# Finding the thickness of a film with (010) faces that gives InAlN2 (Pna2_1) a chosen mean nearest-neighbour distance

At which thickness of a film with (010) faces does the mean nearest-neighbour distance of InAlN2 (Pna2_1) reach 1.890 Å, within 0.002 Å? Calculations with HSE06 in VASP answer this. Results can be obtained at 6.6, 10, 13.3 and 16.6 Å only.

At 16.6 Å, the first calculation gives 1.927 Å. The first run used a setting at one end of the range. Its value was too high. Only settings on one side remain. The next run uses 10 Å. It gives 1.911 Å. That moved toward the target but stopped short. A run further on, at 6.6 Å, gives 1.890 Å. This lies within the tolerance. The search ends after three runs.